### Finding a crystal with a target band gap among crystals that contain germanium

We want to find, among 14 crystals that contain germanium, one with a band gap of 3.82 eV (within 0.20 eV). Each candidate is calculated in turn using HSE06 in VASP 6.6.1. The atomic positions and cell shapes were taken from a prior PBE relaxation. Each candidate's mean atomic mass is known beforehand and shown below.

| candidate | mean atomic mass (u) |
|---|---|
| Ru4Si3Ge (R3) | 70 |
| GeSn (wurtzite) | 96 |
| Ge2Sb2Te5 (Cm) | 114 |
| Zr3SiGe2O12 (P2) | 36 |
| ZrGeO4 (P-42_1m) | 38 |
| Si4GeSnC2 (Pm) | 41 |
| SiGeSnO6 (P2) | 35 |
| RuGe (CsCl type) | 87 |
| Ge3SnTe2SeS (Pm) | 88 |
| SiGe (P-6m2) | 50 |
| Si2GeSnO8 (Pmmm) | 31 |
| Hf3SiGe2O12 (P2) | 50 |
| GeSnSb2TeSe4 (Cm) | 98 |
| GeSnTe2 (Cm) | 112 |

For crystals that contain germanium, earlier results show that those with a higher mean atomic mass mostly have a smaller band gap. That helps decide which candidate to try next.

For the first calculation I took Ge2Sb2Te5. The result is 0.00 eV. That is too low, so the next candidate should have a lower mean atomic mass: Ru4Si3Ge, with 70 u. It gives 0.70 eV. Since the result is too low, I moved to a crystal with a lower mean atomic mass, namely Si2GeSnO8 (31 u), which gives 3.68 eV. This crystal matches the target within tolerance, which ends the search.